Finding the pressure that gives HfO2 (Pca2_1) a target volume per atom

Using r2SCAN as run in the unnamed plane-wave code, calculations are performed for HfO2 (Pca2_1) at several values of the pressure until its volume per atom lies within 0.02 Å³ of 11.17 Å³. Runs can be carried out only at -1, 0, 0.3, 0.7, 1.5, 3, 9, 18 and 45 GPa, so the answer has to be found among these settings.

The initial run is made at 45 GPa and gives 9.29 Å³. So far the value is too low. Since pressure lowers the volume per atom, the next setting should lie on the side that corrects this, and 18 GPa was chosen. It gave 10.36 Å³. Drawing a straight line through the last two runs places the target near -2.44 GPa. The closest setting that can be used is -1 GPa, and there the result is 11.18 Å³. This result lies close enough to the target, so no further runs are needed.